Among 9 crystals that contain indium, a crystal with a formation energy of -3.1691 eV/atom, within 0.0600 eV/atom, is sought. Candidates are calculated one after the other with r2SCAN in VASP.

Below, the candidates are listed together with their mean nearest-neighbour distance, known from earlier calculations.

| candidate | structure | mean nearest-neighbour distance (Å) |
|---|---|---|
| In7As5P2 | R3m | 2.606 |
| Y5InN6 | P2/m | 2.412 |
| Mg3Sc2Al3InO12 | Cm | 1.930 |
| AlGaIn2N4 | Ama2 | 1.956 |
| Ga5InSb4As2 | P3m1 | 2.572 |
| InSb | Immm | 3.043 |
| ScAlIn2N4 | R3m | 2.217 |
| Ga3InN4 | Cm | 1.971 |
| Al2InNi3 | P-3m1 | 2.464 |

In choosing candidates, use is made of earlier results for crystals that contain indium, in which a higher formation energy was mostly found where the mean nearest-neighbour distance was larger. A first calculation was made for AlGaIn2N4, giving -0.5911 eV/atom. That is too high, so the next candidate should have a smaller mean nearest-neighbour distance: Mg3Sc2Al3InO12, with a mean nearest-neighbour distance of 1.930 Å. It gives -3.1829 eV/atom. With this result, the crystal sought is identified, and the search is stopped.